The task was to find which of 11 crystals that contain indium had a band gap of 0.772 eV, within 0.070 eV. The band gap was calculated with HSE06 in VASP 6.6.1 for one candidate at a time. All crystals had first been relaxed with PBE, and these structures were then used for the calculations.

The mean atomic mass of each candidate was already known and is listed in the following table.

```
candidate,structure,mean atomic mass (u)
Ga2InAs3,P6_3mc,79.8
Sc3InN4,C2/m,38.2
GaIn2BN4,Pm,45.8
LiInTe2,P3m1,94.2
In3As2P,I-4m2,87.5
Sc2Ga3InN6,P3m1,41.5
Y2GaInN4,Cm,52.3
InBSbAs,Pmm2,80.6
AlInS3,R3c,47.6
In6AsP5,P3m1,76.6
Sr2In2O5,Ima2,53.9
```

For crystals that contain indium, earlier results had shown that a higher mean atomic mass mostly went with a smaller band gap. The next candidate was chosen with this in mind. The search began with InBSbAs. Its band gap came out as 0.000 eV. The value was too low. The next candidate therefore had a lower mean atomic mass: Sr2In2O5, with 53.9 u, which gave 2.231 eV. From a straight line through the last two results, the target corresponded to a mean atomic mass of about 71.4 u. Among the candidates left, In6AsP5 was nearest at 76.6 u. Its result was 0.943 eV. A linear estimate from the last two results placed the target at a mean atomic mass of about 79.6 u. The nearest candidate left was Ga2InAs3 (79.8 u), which gave 0.397 eV. The search was stopped because no untried candidate had a mean atomic mass between 76.6 u and 79.8 u, which was the range where the results and the search rule placed the wanted crystal. The nearest value found was 0.943 eV, for In6AsP5.